## Selection of a crystal with a prescribed ionisation energy from films that contain calcium

The aim is to identify, among 13 films that contain calcium, a crystal whose ionisation energy is 4.063 eV to within 0.090 eV. Candidates are calculated one after another with PBEsol using VASP.

Each candidate's band gap has already been calculated. The values are given in the table below.

```
candidate,crystal structure,film,band gap (eV)
CaGe2(11-20),P6_3mc,8.0 Å,0.39
Ca2HN(10-10),P-3m1,9.0 Å,1.28
Ca2SbCl(11-20),P3m1,9.2 Å,1.29
Ca2PtO4(100),Pbam,11.4 Å,0.49
CaMgO4(001),P2_1/c,5.2 Å,3.13
CaHF(110),half-Heusler,11.5 Å,3.96
CaAlCuSb2(11-20),P3m1,8.8 Å,0.48
CaCd2Sb2(10-11),P-3m1,14.2 Å,0.41
CaTiO3(001),Pnma,10.7 Å,2.71
CaMoO4(001),I4_1/a,8.5 Å,3.34
Ca2CuO3(010),Immm,7.6 Å,0.60
Ca3CdO4(110),P4/mmm,11.9 Å,1.88
CaMg2Sb2(0001),P-3m1,14.9 Å,1.11
```

Among films that contain calcium, a larger band gap has mostly gone with a higher ionisation energy in earlier results, and the search uses this as a guide.

The search starts with CaTiO3(001), which gives 6.186 eV. To bring the result down, a crystal with a smaller band gap is chosen, namely CaAlCuSb2(11-20) at 0.48 eV, and it yields 3.903 eV. A linear estimate from the last two results places the target near a band gap of 0.64 eV. The closest remaining candidate is Ca2CuO3(010), at 0.60 eV, which yields 4.089 eV. This crystal is the one that was sought, and the search ends here.